Finding a crystal with a given effective hole mass among crystals that contain yttrium

The question is which of 9 crystals that contain yttrium has an effective hole mass of 0.50 mₑ. A tolerance of 0.03 mₑ is allowed. Each candidate is calculated one at a time with PBEsol in VASP.

The minimum direct gaps below are taken from earlier calculations, one per candidate.

| candidate | structure | minimum direct gap (eV) |
|---|---|---|
| Lu2YScO6 | R3 | 4.13 |
| YAlO3 | P6_3/mmc | 3.94 |
| Li4YNbN4 | P2/m | 1.01 |
| Y2HfO5 | Cmcm | 4.37 |
| Sr2YInSe5 | Cmc2_1 | 1.26 |
| K2YAuCl6 | Fm-3m | 2.61 |
| YAl2InN4 | Pmm2 | 1.27 |
| RbYSn2O6 | I-42m | 1.47 |
| YScGaN3 | Cmmm | 0.50 |

Among crystals that contain yttrium, a larger minimum direct gap mostly goes with a larger effective hole mass. Earlier results show this. We use it to pick the next candidate. The first candidate is Lu2YScO6. Its effective hole mass comes out as 1.21 mₑ. The result lies above the target. So we move to a smaller minimum direct gap. RbYSn2O6, with 1.47 eV, gives 1.20 mₑ. This is too high. So a crystal with a smaller minimum direct gap comes next. That is Li4YNbN4, with a minimum direct gap of 1.01 eV. It gives 0.49 mₑ. This crystal meets the target of 0.50 mₑ. The search stops here.